We search 12 crystals that contain silicon for one with a minimum direct gap of 2.5 eV, give or take 0.1 eV, running LDA in SIESTA for one candidate at a time. Before these calculations, another method, r2SCAN, relaxes the crystal structures.

Known beforehand for all candidates, the mean atomic mass is:

\begin{tabular}{lr}
\hline
candidate & mean atomic mass (u) \\
\hline
Si5SnC6 (C2) & 27.6 \\
Al2Ga2SiO8 (Cm) & 26.9 \\
Sc3Si2N3O4 (I-4m2) & 24.8 \\
Si3GeO8 (Pmmm) & 23.7 \\
HfSi3C4 (Amm2) & 38.8 \\
Si5SnC6 (R3) & 27.6 \\
Si5Sn (Imm2) & 43.2 \\
ZrSiC2 (P3m1) & 35.8 \\
Si3Ge3N8 (P-6) & 29.6 \\
Mg2SiSnN4 (C2) & 31.4 \\
TiSiO4 (P-3m1) & 23.3 \\
TiSi3C4 (Amm2) & 22.5 \\
\hline
\end{tabular}

The choice follows a trend from earlier results: in crystals that contain silicon, the mean atomic mass and minimum direct gap mostly move in opposite directions, so a higher mean atomic mass points to a smaller minimum direct gap.

We start with TiSiO4 and get 3.2 eV. Since the value is too high, we try Si5SnC6 (R3), which has a higher mean atomic mass (27.6 u). Result: 2.6 eV. That settles it. This crystal is the one sought, found after two runs.